## On the dependence of the mean nearest-neighbour distance of SrF2 (fluorite) on thickness of a film with (111) faces

Calculations with PBEsol+D3(BJ), run in SIESTA, are used to locate the thickness of a film with (111) faces at which the mean nearest-neighbour distance of SrF2 (fluorite) comes to 2.4695 Å, with a tolerance of 0.0001 Å. Calculations are available at 6.7, 10, 13.3 and 16.6 Å and at no other settings.

A first calculation is made at 6.7 Å and returns 2.4572 Å.

The first run was placed at one end of the range of settings, and its result came out too low. Only settings on one side are left to try, so the search moves to 13.3 Å, which gives 2.4695 Å.

This lies within the tolerance of the target, and the search ends after two runs.